**Which of the crystals that contain silicon comes closest to the wanted effective electron mass**

The goal is an effective electron mass of 0.274 mₑ, within 0.010 mₑ, among 12 crystals that contain silicon. The candidates are calculated one by one with PBEsol+D3(BJ) in GPAW 26.7.0. These calculations start from structures that had already been relaxed with PBEsol.

From previous calculations we already know the minimum direct gap of each candidate. These values are listed here.

```
candidate	minimum direct gap (eV)
SiO2 (P4_12_12)	5.59
ZnSiO3 (C2/m)	2.82
ZnSiN2 (P3m1)	0.68
SiO2 (P3_221)	6.11
SnSiO4 (Cmmm)	2.10
CdSiAs2 (I-42d)	0.58
SiC (zinc blende)	4.52
ZnSiN2 (R-3m)	2.80
Si2GeO6 (C2)	4.89
Si3Ge3N8 (R3)	3.15
Si2CO6 (C2)	6.34
SiGeSn2O8 (Cmm2)	1.44
```

The choice is guided by a pattern seen in earlier results for crystals that contain silicon: a larger minimum direct gap mostly comes with a larger effective electron mass.

The first candidate is SiO2 (P3_221), and its effective electron mass comes out as 0.829 mₑ. The target lies below this value. The next crystal should have a smaller minimum direct gap, and ZnSiN2 (P3m1), at 0.68 eV, is chosen. Its result is 0.226 mₑ. A straight line through the last two results puts the target at a minimum direct gap of about 1.11 eV. Of the remaining candidates, SiGeSn2O8 comes nearest with 1.44 eV, and it gives 0.231 mₑ. Below target. The next choice is SnSiO4, with a larger minimum direct gap of 2.10 eV. Its result is 0.271 mₑ. This crystal therefore fulfils the search, which ends after four runs.